I want to find the biaxial strain in the (001) plane at which KLaSn2O6 (P4/mmm) has a minimum direct gap of 2.020 eV, within 0.020 eV. For this I use PBEsol in GPAW 26.7.0. Keep in mind that the only settings I am able to compute are 0, +0.8, +1.6 and +2.4 %.

To start, I take 0 % and get 2.124 eV. My first run used a setting at one end of the range, and the value came out too high. That leaves settings on one side only, so I try +1.6 % next, which gives 1.893 eV. From a straight line through the two latest points I estimate about +0.72 %. So I run at +0.8 %, the nearest setting available, and find 2.009 eV. That meets the target 2.020 eV within the tolerance, and I stop.